## Finding a target Drude plasma energy among crystals of space group Cmmm

Among 14 crystals of space group Cmmm, I searched for one with a Drude plasma energy within 0.1 eV of 8.6 eV, calculating the candidates one at a time with PBEsol in the unnamed code. The following table shows, for every candidate, the Fermi velocity known from earlier calculations.

| candidate | mean Fermi velocity (×10⁵ m/s) |
|---|---|
| CuAu3 | 10.7 |
| TaNb | 5.4 |
| Cu3Rh | 3.9 |
| NbW | 7.7 |
| TaW | 6.6 |
| VW | 5.1 |
| Cu3Ag | 9.8 |
| NbMo3 | 7.2 |
| TiCo2Mo | 3.4 |
| TiNbMo2 | 4.0 |
| NbWMo2 | 7.2 |
| NbMo | 7.9 |
| AgMo3 | 5.9 |
| TiW3 | 4.7 |

Among crystals of space group Cmmm, earlier results show that those with a higher Fermi velocity mostly have a higher Drude plasma energy. I used this to guide the choice.

For the first candidate, TiCo2Mo, the Drude plasma energy is 5.6 eV.

Too low, so I looked for a higher Fermi velocity and took Cu3Ag (9.8 ×10⁵ m/s). The result is 8.6 eV.

This crystal meets the target of 8.6 eV, and I ended the search here.